Finding the strain along [001] under uniaxial stress that gives TaMo3N4 (P2/m) its target volume per atom

At which strain along [001] under uniaxial stress does the volume per atom of TaMo3N4 (P2/m) hit 10.063 Å³, within 0.004 Å³? We find out by running PET-OMAD-S calculations in UPET. The choice is restricted to the settings we can actually run, which are 0, +0.75, +1.5 and +2.25 %.

Starting point: 0 %, which gives 10.003 Å³.

So far the result is too low. We know that stretching a crystal usually gives it more volume, so that points to +1.5 % as the next setting. It gives 10.061 Å³.

That result is within the tolerance, which wraps up the search after two runs.